Question: which of 12 crystals of space group R-3m has a mean nearest-neighbour distance of 2.49 Å, within 0.04 Å? The mean nearest-neighbour distance is calculated with rev-vdW-DF2 in CP2K, one candidate at a time. Known beforehand: the mean atomic mass of every candidate.

| candidate | mean atomic mass (u) |
|---|---|
| Nb2V2WC5 | 53 |
| GeSb2Te4 | 118 |
| PtGe | 134 |
| NbSe2 | 84 |
| Ti2PN | 35 |
| SnSb2Te4 | 125 |
| Sn2SeS | 87 |
| GeSnSe2 | 87 |
| NbS2 | 52 |
| Zr2CN | 52 |
| ScInN2 | 47 |
| PbSb2Te4 | 137 |

For crystals of space group R-3m, a higher mean atomic mass mostly goes with a larger mean nearest-neighbour distance. We use this to pick the next candidate.

First candidate: SnSb2Te4, giving 3.12 Å. The last result is too high. So a crystal with a lower mean atomic mass is next: NbS2, with 52 u. It gives 2.49 Å. The tolerance is met, so this is the crystal we wanted.